The aim here is to find the share of Si replaced by Ge at which WSi2 (I4/mmm) has a density of 11.155 g/cm³, within 0.100 g/cm³. The calculations use PBE in GPAW 26.7.0. The available runs cover 0, 33.3, 66.7, 83.3 and 100 %, and nothing in between or beyond.

A first calculation at 83.3 % comes out at 11.494 g/cm³. This is too high. A single run can't tell us which way to move, so the next run is at 100 %, giving 11.813 g/cm³. Going by a straight line through the last two runs, the target should be at about 66 %. Running at the nearest setting, 66.7 %, gives 11.164 g/cm³. This is close enough to the target of 11.155 g/cm³, and the search ends after three runs.

For reference, this is the full set of runs, in the order in which we made them.

| share replaced (%) | density (g/cm³) |
|---|---|
| 83.3 | 11.494 |
| 100 | 11.813 |
| 66.7 | 11.164 |